**Finding a crystal with a chosen ionisation energy among films that contain aluminium**

Which of these 10 films that contain aluminium has an ionisation energy of 4.887 eV, within 0.050 eV? We calculate the ionisation energy with PBE in GPAW, one candidate at a time. For each candidate, the mean nearest-neighbour distance is known from previous calculations. We list these values first.

| candidate | crystal structure | film | mean nearest-neighbour distance (Å) |
|---|---|---|---|
| AlAgTeSe(010) | Cc | 13.2 Å | 2.540 |
| AlInAs2(11-20) | R3m | 8.4 Å | 2.514 |
| NaAlO2(010) | Pna2_1 | 3.5 Å | 1.843 |
| Al2O3(001) | C2/m | 5.5 Å | 1.769 |
| Al3B2P5(100) | Imm2 | 7.2 Å | 2.112 |
| Al3SbAs2(010) | Imm2 | 18.8 Å | 2.511 |
| YAl3N4(11-20) | P3m1 | 4.9 Å | 1.898 |
| AlN(11-20) | wurtzite | 7.8 Å | 1.853 |
| Al6SbAs4P(010) | Cm | 18.4 Å | 2.455 |
| CaAl2GaAs(11-20) | P3m1 | 4.2 Å | 2.638 |

Earlier results for films that contain aluminium show that those with a larger mean nearest-neighbour distance mostly have a lower ionisation energy. We use this to guide the choice. For Al3B2P5(100), our first candidate, the calculation gives 5.491 eV. The result is above the target, so the next candidate should have a larger mean nearest-neighbour distance. We take Al3SbAs2(010), whose mean nearest-neighbour distance is 2.511 Å, and get 4.853 eV. This result agrees with 4.887 eV within the tolerance, and the search ends with this crystal after two runs.